**The biaxial strain in the (001) plane at which MgCu2 (cubic Laves) reaches a target volume per atom**

The aim is to find the biaxial strain in the (001) plane that gives MgCu2 (cubic Laves) a volume per atom of 14.05 Å³, to within 0.03 Å³. We run calculations with PET-OMAD-S in UPET to find it. Only the following settings are possible for the runs: -2, -1, 0, +1 and +2 %.

The first result, at 0 %, is 13.89 Å³.

The result was too low, so the setting had to change. From physics, stretching a crystal usually gives it more volume. This points to +2 %, which gave 14.16 Å³.

A linear estimate from the last two runs gives about +1.2 %. The closest setting we have is +1 %. The run there gives 14.03 Å³.

So the target of 14.05 Å³ is met within the tolerance. It took three runs.